Using PBEsol in GPAW, I searched for the biaxial strain in the (0001) plane at which BaSrMn2O6 (P6_3/mmc) has a density of 5.78 g/cm³, with a tolerance of 0.02 g/cm³. Because the available runs cover just 0, +1, +2 and +3 %, the question can only be answered to the resolution of these settings.

At 0 %, the first calculation gives 5.90 g/cm³. It is known that stretching a crystal usually lowers its density. As the result up to this point was too high, this pointed towards +2 %, which gave 5.72 g/cm³. A linear estimate based on the last two runs gives about +1.3 %. The nearest available setting is +1 %, and there the result is 5.81 g/cm³. No setting gave a result within the tolerance. The target of 5.78 g/cm³ lies between the results for +1 % and +2 %, which are neighbouring settings, but neither is close enough. The nearer of the two is +1 %, with 5.81 g/cm³, and a straight line between the two results reaches the target at about +1.3 %.

For reference, every run is summarised in the following table in the order it was performed.

```
strain (%)	density (g/cm³)
0	5.90
2	5.72
1	5.81
```